# Looking through crystals of four elements for a given transverse speed of sound

I want to find which of 10 crystals of four elements has a transverse speed of sound of 2.64 km/s, within 0.08 km/s. I calculate the transverse speed of sound one candidate at a time with PET-MAD-S 1.6+D3(BJ) in UPET.

For reference, here is the mean nearest-neighbour distance of every candidate from earlier calculations.

```
candidate,mean nearest-neighbour distance (Å)
Zn2Cd3Te3S2 (R3m),2.559
GaIn5Sb4P2 (Cm),2.613
AlGaInN3 (P3m1),1.942
Li2BiSbO6 (R3),1.969
MgScS2I (I-4m2),2.552
Mg2Cd2SeS3 (Pmm2),2.492
MgZnCd2Te4 (I-4),2.700
MgZnHgS3 (P3m1),2.406
Rb2Ca2BrCl5 (Cmmm),2.879
LiTiAlPd (F-43m),2.638
```

Among crystals of four elements, a larger mean nearest-neighbour distance has mostly gone with a lower transverse speed of sound in earlier results, so I let that guide which candidate to try.

Starting with MgZnCd2Te4, I obtain a transverse speed of sound of 1.71 km/s.

The result is too low. Next is MgZnHgS3, whose mean nearest-neighbour distance is smaller at 2.406 Å, and it gives 2.04 km/s.

To bring the value up I go to a smaller mean nearest-neighbour distance: Li2BiSbO6 at 1.969 Å gives 3.60 km/s.

This entry ends the search. Judging by the computed values and the rule I followed, the target crystal would need a mean nearest-neighbour distance from 1.969 Å to 2.406 Å. I could not find an untried candidate within those bounds. Of all results, MgZnHgS3's 2.04 km/s was the closest.